This search goes through 12 crystals that contain scandium one at a time, calculating the density with SevenNet-l3i5 in SevenNet, until one reaches 5.0 g/cm³ within 0.1 g/cm³. Each candidate's mean atomic mass, already known, is given below.

| candidate | mean atomic mass (u) |
|---|---|
| ScAuO2 (R-3m) | 68.5 |
| Sr2ScReO6 (Fm-3m) | 50.2 |
| Mg3ScGaO6 (R3m) | 25.8 |
| LiScZr2O6 (I-42m) | 33.0 |
| Sc4AlGeC2 (P-6m2) | 37.9 |
| ScInN2 (Pmm2) | 46.9 |
| ScHfTiCuO6 (R3) | 43.1 |
| Y2ScInN4 (C2/m) | 49.2 |
| SrSc2TiO6 (R32) | 32.1 |
| Sc3AlGa4O12 (R3) | 31.6 |
| ScAl2BiO6 (R3) | 40.4 |
| ScAlN2 (P-4m2) | 25.0 |

The choice is guided by earlier results for crystals that contain scandium: in these, a higher mean atomic mass usually comes with a higher density.

We began with Sr2ScReO6, which gives 6.3 g/cm³.

Above the target, hence a lower mean atomic mass: ScAl2BiO6, with 40.4 u, gives 6.3 g/cm³.

The result is above the target, so we moved to Sc3AlGa4O12, whose mean atomic mass is lower at 31.6 u. It gives 5.0 g/cm³.

This meets the target of 5.0 g/cm³, so it is the crystal in question.